## Looking through crystals that contain germanium for the right maximum zone-centre phonon frequency without LO shift

This example shows how to search 9 crystals that contain germanium for a maximum zone-centre phonon frequency without LO shift of 131 cm⁻¹, to within 30 cm⁻¹, by calculating the maximum zone-centre phonon frequency without LO shift of one candidate at a time with PET-OMat-S in UPET 0.3.1.

From earlier calculations we already know the volume per atom of each candidate:

| candidate | volume per atom (Å³) |
|---|---|
| GeSnTeS (P4/mmm) | 26.92 |
| Si8Ge3C5 (Cm) | 13.89 |
| Hf4Si3Ge (P2/m) | 18.12 |
| MgGeSeS (R3m) | 20.78 |
| WGeO5 (Amm2) | 13.02 |
| NbGe2B (P3m1) | 17.45 |
| AuPd2Ge (Heusler) | 16.26 |
| ZrRu6Si3Ge3 (P-6m2) | 15.24 |
| HfSi5Ge3C3 (P3m1) | 15.13 |

Earlier results for crystals that contain germanium show that those with a larger volume per atom mostly have a lower maximum zone-centre phonon frequency without LO shift. We use this to guide our choice.

The search starts with NbGe2B, for which we obtain 454 cm⁻¹.

Too high. Following the rule of thumb, we move to a larger volume per atom and try MgGeSeS (20.78 Å³), which gives 255 cm⁻¹.

We are above the target, so we go to GeSnTeS, whose volume per atom is larger at 26.92 Å³. This gives 110 cm⁻¹.

That is close enough to the target of 131 cm⁻¹, so the search ends with this crystal.